**Selection among crystals of four elements by effective hole mass**

Which of 14 crystals of four elements has an effective hole mass of 1.26 mₑ, within 0.07 mₑ, is determined by calculating the effective hole mass of one candidate at a time with PBEsol in GPAW. Geometries were taken from a prior relaxation with PBE.

The candidates and their band gap, known from earlier calculations, are as follows.

| candidate | structure | band gap (eV) |
|---|---|---|
| Sc2GaInO6 | P-3m1 | 1.9 |
| LaAl2BiO6 | P-3m1 | 2.1 |
| Ba3ZrSn2O9 | P4/mmm | 1.2 |
| Mg3CdTe2Se2 | Cmm2 | 1.4 |
| BaSrTi2O6 | P4mm | 1.8 |
| ZrSi3Ge2N8 | Pm | 2.2 |
| AlGaBP3 | C222_1 | 1.1 |
| VCu3SeS3 | R3m | 0.9 |
| CsAu3PCl | P3m1 | 0.5 |
| AlGa2As2P | Imm2 | 0.9 |
| Li2TaNbO6 | R-3 | 2.7 |
| GeSnPb2Cl8 | Pm | 2.8 |
| Sr2PtSO6 | I4/m | 1.3 |
| La3ScCo4Te4 | P-43m | 0.4 |

Among crystals of four elements, a larger band gap has in earlier results mostly gone with a larger effective hole mass, and the choice is made accordingly. AlGa2As2P is calculated first. Its effective hole mass is 0.15 mₑ. As the result lies below the target, LaAl2BiO6 is chosen next for its larger band gap of 2.1 eV. It yields 1.96 mₑ. A linear estimate from the last two results puts the target near a band gap of 1.6 eV. The nearest remaining candidate is BaSrTi2O6 (1.8 eV), which yields 1.27 mₑ. The result agrees with the target of 1.26 mₑ within the tolerance, and this crystal is therefore the one that was sought.